Using LDA in GPAW 26.7.0, we calculate the effective hole mass of 13 crystals of four elements one by one until one comes within 0.1 mₑ of 1.1 mₑ. The structures used here come from an earlier relaxation with PBEsol. For each candidate, the band gap is already known from earlier calculations:

```
candidate   structure  band gap (eV)
SrLaGaO4         I4mm          3.235
HfSiSn2O8        Immm          2.026
KAlSiO4          P31c          4.389
Be2GaCuS4       I-42m          2.211
Ba2TaBiS6       Fm-3m          0.882
AlGaIn2O6       P-6m2          1.770
YAgTeS            R3m          1.004
ZnBe3Se2S2       P3m1          3.144
Co2SbAsSe2       P2_1          0.394
LaLu2YO6       Pmn2_1          4.366
ZnBeCdTe3        P3m1          1.051
BaCuSF         P4/nmm          1.473
Cs2LaAgCl6      Fm-3m          3.411
```

For crystals of four elements, earlier results suggest that the band gap and the effective hole mass tend to rise together: a larger band gap mostly means a larger effective hole mass. That guides which candidate to try.

The first candidate is KAlSiO4, and its effective hole mass comes out as 1.9 mₑ.

To bring the value down, we choose a crystal with a smaller band gap, namely ZnBe3Se2S2 (3.144 eV). The result is 0.5 mₑ.

From the last two results, a straight line suggests a band gap of about 3.678 eV. Among the remaining crystals, Cs2LaAgCl6 with 3.411 eV is closest. It gives 0.8 mₑ.

Too low, so the next candidate should have a larger band gap. We take LaLu2YO6 (4.366 eV) and get 1.1 mₑ.

The result falls inside the tolerance, so this crystal is the one we were after.